**Setting the electron affinity of MgO (P6_3/mmc) through the thickness of a film with (11-20) faces**

The aim here is to find the thickness of a film with (11-20) faces that gives MgO (P6_3/mmc) an electron affinity of 2.35 eV within 0.01 eV. All calculations were done with PBEsol in the unnamed code. Only 5.2, 7, 8.7 and 10.5 Å can be used as settings.

I started at 7 Å, which gives 2.30 eV.

Because the result is too low and a single point gives no direction, the next run was at 8.7 Å. It yields 2.26 eV.

The last step went in the wrong direction, so I moved to the other side, to 5.2 Å. It gives 2.35 eV.

The value is within the tolerance, so the search was complete after three runs.